Finding the thickness of a film with (001) faces that gives BaBr2 (Pnma) a chosen surface energy

For BaBr2 (Pnma), a surface energy of 0.251 J/m² is targeted, with a tolerance of 0.001 J/m². The thickness of a film with (001) faces is varied, and each setting is calculated with r2SCAN in GPAW. Runs could be carried out at 4.9, 9.9, 14.8 and 19.7 Å and at no other setting.

The search begins at 19.7 Å, which gives 0.253 J/m². The first run was made at an extreme setting. Its result was too high. This left only the settings on one side as candidates. The next choice was 9.9 Å, which gave 0.236 J/m². Since the results at 9.9 Å and 19.7 Å bracket the target, 14.8 Å is chosen next. It yields 0.251 J/m². This value is within the tolerance. The search ends after three runs.